Which of the crystals that contain cadmium has the wanted effective electron mass

Question: which of 9 crystals that contain cadmium has an effective electron mass of 0.05 mₑ, within 0.01 mₑ? The effective electron mass is calculated with WC in SIESTA 5.4.2, one candidate at a time.

The table below gives the band gap of every candidate. These values come from earlier calculations.

| candidate | structure | band gap (eV) |
|---|---|---|
| Mg2Zn3Cd3O8 | Pm | 0.6 |
| AlCdS2Cl | P2/m | 1.2 |
| Zn3CdTe4 | Cm | 1.0 |
| Cd3Te2Se | Imm2 | 0.5 |
| Zn3Cd2Se2S3 | R3m | 0.8 |
| MgCd3S4 | Amm2 | 1.5 |
| MgZnCdSe3 | P3m1 | 1.1 |
| Hf2ZnCdO6 | R3 | 3.4 |
| Mg2Cd3Te5 | R3m | 1.1 |

The choice follows a trend seen in earlier results for crystals that contain cadmium. There, a larger band gap mostly means a larger effective electron mass.

Run 1 is Zn3Cd2Se2S3. Its effective electron mass comes out as 0.11 mₑ. Too high. Next is a crystal with a smaller band gap, Cd3Te2Se at 0.5 eV. Result: 0.05 mₑ. That matches 0.05 mₑ. Search done after two runs.